**Hunting through crystals of space group I-42m for a target minimum direct gap**

I had 8 crystals of space group I-42m and wanted one with a minimum direct gap of 5.148 eV, give or take 0.060 eV. Using r2SCAN+D3(BJ) in GPAW 26.7.0, I calculated the minimum direct gap for one candidate after another.

For each candidate, the mean nearest-neighbour distance is known from earlier calculations. Here are the values.

| candidate | mean nearest-neighbour distance (Å) |
|---|---|
| LiAlCd2Se4 | 2.47 |
| AlCd2AuSe4 | 2.48 |
| Al4SbAs3 | 2.48 |
| ZnBe3O4 | 1.70 |
| AlCd2AgSe4 | 2.48 |
| CdCu2SiTe4 | 2.58 |
| Al4As3P | 2.40 |
| Si3GeS8 | 2.16 |

Among crystals of space group I-42m, earlier results suggest that a larger mean nearest-neighbour distance mostly goes with a smaller minimum direct gap. That gave me a way to choose.

1. First up is Si3GeS8, with a minimum direct gap of 1.805 eV.
2. The result is below the target, so I picked ZnBe3O4, whose mean nearest-neighbour distance is smaller at 1.70 Å. It gives 5.185 eV.

This crystal fits the target of 5.148 eV, and I stopped there after two runs.